This part of the data set asks at which share of Ti replaced by Cr the formation energy of Ti8CN3 (C222) reaches −0.60 eV/atom, within 0.05 eV/atom. The answer comes from calculations with PBEsol in Quantum ESPRESSO. Within this data set, results can only be looked up at 0, 12.5, 75 and 100 %.

A first run is made at 100 %. It gives −0.37 eV/atom. The search started at one end of the available settings. That first value is too high, so the remaining candidates all lie on one side, and 75 % comes next. Its result is −0.60 eV/atom. That meets the target: at 75 %, the result is −0.60 eV/atom. The search took two runs.